Finding a target effective electron mass among crystals that contain magnesium

Using GPAW with local orbitals with PBEsol, we calculate the effective electron mass of 9 crystals that contain magnesium one at a time, until one reaches 0.21 mₑ within 0.01 mₑ. All structures had first been relaxed with r2SCAN, and the calculations were then done on those structures. From earlier calculations, the band gap of each candidate is already known. The values are listed below.

| candidate | structure | band gap (eV) |
|---|---|---|
| Mg2Zn2SeS3 | Pmm2 | 2.1 |
| MgZnHgS3 | P3m1 | 0.8 |
| Mg2Cd2Te2SeS | Pmm2 | 1.0 |
| MgS | P6_3mc | 3.2 |
| Li2MgSnSe2S2 | Pc | 2.1 |
| Li2MgSnSe4 | Pc | 1.9 |
| Mg3ZnSeS3 | Pmm2 | 2.5 |
| MgZn3SeS3 | Pm | 1.9 |
| Li2MgSnSe3S | Pc | 2.0 |

Earlier results for crystals that contain magnesium show that those with a larger band gap mostly have a larger effective electron mass. We use this to guide the choice of candidates.

1. For Mg2Zn2SeS3, the first crystal we calculate, the effective electron mass is 0.19 mₑ.
2. Since the value is too low, the next candidate should have a larger band gap. We take Mg3ZnSeS3, with 2.5 eV, which gives 0.21 mₑ.

This is close enough to the target, so we have found the crystal in question.